### Finding the pressure that gives Mn3Fe3GeSn (P-6m2) a chosen lattice parameter c

The goal here is to find the pressure at which Mn3Fe3GeSn (P-6m2) has a lattice parameter c of 4.23 Å, within 0.01 Å. We answer this with CHGNet 0.3.0, using the chgnet package. Calculations are available at 0, 2.5, 5 and 10 GPa and at no other settings.

The search begins with a run at 10 GPa, which gives 4.13 Å.

To correct a value that is too low, we use the fact that pressure usually shortens the lattice parameters. This leads to 5 GPa, and the run gives 4.18 Å.

A linear estimate from the last two runs puts the target near 0.0 GPa. The nearest setting we can use is 0 GPa. It gives 4.27 Å.

The last two runs define a straight line, which crosses the target at about 2.2 GPa. At 2.5 GPa, the nearest available setting, the result is 4.23 Å.

This is within the tolerance, so the search ends after four runs.